You want to know what pressure brings the lattice parameter c of HfTe2 (CdI2 type) to 6.6103 Å, give or take 0.0100 Å. I find out with r2SCAN+D3(BJ) in the unnamed plane-wave code. The available runs cover 0, 0.5, 1 and 1.5 GPa, with nothing in between.

I start at 0 GPa and get 6.7653 Å.

So far the value comes out too high. I choose 1 GPa next because pressure usually shortens the lattice parameters, and it gives 6.6171 Å. This lies within the tolerance, so I stop the search.